Locating the thickness of a film with (11-20) faces at which GaP (wurtzite) attains a target ionisation energy

We determine the thickness of a film with (11-20) faces at which the ionisation energy of GaP (wurtzite) reaches 5.694 eV within 0.020 eV, using PBEsol calculations in ABINIT 10.8.3. Calculations are available only at the following settings: 3.8, 5.7, 7.7 and 9.6 Å.

The search starts at 3.8 Å, giving 5.809 eV.

An extreme setting was tried first. Its result was too high, which leaves only the settings on one side of it. Of these, 5.7 Å is run next and gives 5.684 eV. The target of 5.694 eV is thus reached within tolerance after two runs.